The question is at what share of Nb replaced by Ta the maximum zone-centre vibration frequency of NbP (I4_1md) equals 421.95 cm⁻¹, give or take 0.50 cm⁻¹. Each run is a PBEsol calculation in VASP 6.6.1. The choice is limited to 0, 25, 50, 75 and 100 %. Settings in between can't be run.

Run one is at 50 % and yields 416.41 cm⁻¹.

The value is below the target. To see which way the setting acts, we try 75 % and get 419.48 cm⁻¹.

A straight line through the last two runs reaches the target at about 95 %. The nearest available setting is 100 %, which gives 421.73 cm⁻¹.

Close enough to the target of 421.95 cm⁻¹. The search ends after three runs.